For WMoTe2Se2 (P-6m2), we seek the strain along [11-20] under uniaxial stress at which the minimum direct gap comes to 1.225 eV within 0.010 eV, using HSE06@PBE calculations in GPAW. All structures were first relaxed with rev-vdW-DF2 and then used for these calculations. Calculations are available only at -2, -1, 0, +1 and +2 %, so the answer must be chosen from these settings.

At 0 %, the starting point, the result is 1.313 eV. The result lies above the target, but one run cannot tell which way the setting should move. A run at −2 % gives 1.429 eV. That step moved away from the target. The search therefore turns to the other side, at +1 %, and obtains 1.262 eV. From a linear estimate based on the last two runs, the target should lie near +1.7 %. The run at +2 %, the nearest available setting, gives 1.219 eV. The target is reached at +2 %, where the value is 1.219 eV. In all, four runs were needed.

A complete list of the runs, in the order they were made, appears in the table below.

| strain (%) | minimum direct gap (eV) |
|---|---|
| 0 | 1.313 |
| −2 | 1.429 |
| 1 | 1.262 |
| 2 | 1.219 |